This search looked for the biaxial strain in the (100) plane that brought the in-plane stress of GaInAsP (Pm) to 1.7 GPa, within 0.4 GPa, using PET-OMat-S calculations in UPET. No runs were possible at settings other than -3, -1.5, +1.5 and +3 %.

At -1.5 %, the first result was -2.1 GPa.
The last value was too low. The next setting, +1.5 %, was taken from the side indicated by the fact that more stretching needs more tensile stress, and the run gave 1.9 GPa.
Since this lay within the tolerance, the search was complete.
By interpolation between the runs, the value would be exactly 1.7 GPa at about +1.35 %.